**Searching over the biaxial strain in the (001) plane for a wanted density of Li2PtH6 (Fm-3m)**

For Li2PtH6 (Fm-3m), we want to find the biaxial strain in the (001) plane at which the density comes to 4.61 g/cm³, within 0.01 g/cm³. We answer this with calculations using r2SCAN in the unnamed code. The settings available to us are limited to 0, +1.2, +2.4 and +3.6 %, so the search has to stay within these values.

The first run, at 0 %, gives 4.77 g/cm³.

Let us use what we know from physics. The current value is too high, and stretching a crystal usually lowers its density. That points us toward +1.2 %, and the calculation gives 4.69 g/cm³.

If we draw a straight line through the last two results, it meets the target at roughly +2.4 %. We take the closest available setting, +2.4 %, and get 4.61 g/cm³.

That result lies within the tolerance, and we can stop here. The search took three runs.